For WMoSe2S2 (Pm), I want to know at which share of S replaced by Te the formation energy equals −0.702 eV/atom to within 0.020 eV/atom. I run GPAW with PBE+D3(BJ) at a series of settings to find out. I can only run calculations at the following settings: 0, 25, 50, 75 and 100 %.

My first calculation was at 0 %. The result is −0.807 eV/atom. First run: extreme setting, value too low. Remaining settings lie on one side. Run at 50 % gives −0.592 eV/atom. On a linear estimate through the last two runs, the target lies at about 24 %. I used 25 %, the nearest available, and obtained −0.696 eV/atom. With that, the target of −0.702 eV/atom is met within the tolerance, after three runs in total.

The following table gathers the runs discussed above, listed in the sequence in which I performed them.

```
share replaced (%)  formation energy (eV/atom)
0                                       −0.807
50                                      −0.592
25                                      −0.696
```